Goal: a density of 6.13 g/cm³ for GaBSbN (R3m), within 0.03 g/cm³, by adjusting the pressure. All runs use PBEsol in VASP. The workflow only runs at a fixed set of settings, so I can choose among 0, 3, 6, 9 and 12 GPa and no other values.

The first run, at 6 GPa, gives 6.28 g/cm³. At this point the result was too high. It is known that pressure raises the density, so the next run used 3 GPa and gave 6.14 g/cm³. At 3 GPa, the result is 6.14 g/cm³, which meets the target. The search took two runs.